**Locating the biaxial strain in the (0001) plane that yields a desired mean nearest-neighbour distance for Ta4VN5 (P-6m2)**

At which biaxial strain in the (0001) plane does the mean nearest-neighbour distance of Ta4VN5 (P-6m2) reach 2.1970 Å, within 0.0020 Å? We answer this with SCAN calculations in VASP 6.6.1. Runs can be carried out only at -1.6, -0.8, 0, +0.8 and +1.6 %, with no intermediate settings.

A first calculation at 0 % returns 2.1816 Å.

+1.6 % is chosen next because the value is too low and stretching a crystal usually moves its atoms apart. This run gives 2.1977 Å.

No further adjustment is required, as this result meets the tolerance.